## Choosing one of the crystals that contain lanthanum by its formation energy

The question here was which of the 11 crystals that contain lanthanum reaches a formation energy of −2.25 eV/atom to within 0.10 eV/atom. I used MACE-MPA-0 in MACE and calculated the candidates one after the other.

The table below lists the volume per atom of each candidate, taken from earlier calculations.

| candidate | structure | volume per atom (Å³) |
|---|---|---|
| La6LuSc | Pmm2 | 34.484 |
| LaNdAg2O4 | I-4m2 | 16.627 |
| KLaRu2S6 | P4/mmm | 20.695 |
| La3AlO6 | Cm | 14.867 |
| KLaZrRuO6 | F-43m | 13.417 |
| RbLaAu4O8 | I-4 | 15.122 |
| Ba2LaTi3O8 | P4/mmm | 13.669 |
| La3Lu3Ga2O10 | Fmm2 | 14.241 |
| LaLuSc2Al4O12 | C2/m | 11.445 |
| RbLaSn2O6 | I-42m | 13.921 |
| KLaHf2S6 | P4/mmm | 24.168 |

Among crystals that contain lanthanum, a larger volume per atom mostly goes with a higher formation energy, according to earlier results. This helped me decide which candidate to try. The search started with La3Lu3Ga2O10, whose formation energy turned out to be −2.92 eV/atom. This was too low, so I chose a crystal with a larger volume per atom next: LaNdAg2O4, whose volume per atom is 16.627 Å³. It gave −2.22 eV/atom. That meets the target of −2.25 eV/atom within the tolerance, so this is the crystal I wanted, found after two runs.